The aim is to find the share of Pd replaced by Pt at which the lattice parameter a of Pd2SiGe (Cm) reaches 12.028 Å, within 0.010 Å. Calculations with LDA in the unnamed plane-wave code are used. The available settings are limited to 0, 25, 50, 87.5 and 100 %.

At 100 %, the first run yields 11.935 Å.

With the value of the first run too low at the extreme setting, the search can proceed in one direction only. It continues with 87.5 %, giving 11.949 Å.

The last two runs, joined by a straight line, point to about 17 %. The nearest setting, 25 %, gives 12.106 Å.

Fitting a straight line to the last two runs puts the target near 56 %. At 50 %, the nearest available setting, the result is 12.026 Å.

With the target of 12.028 Å met within tolerance, no further run is needed. The search took four runs.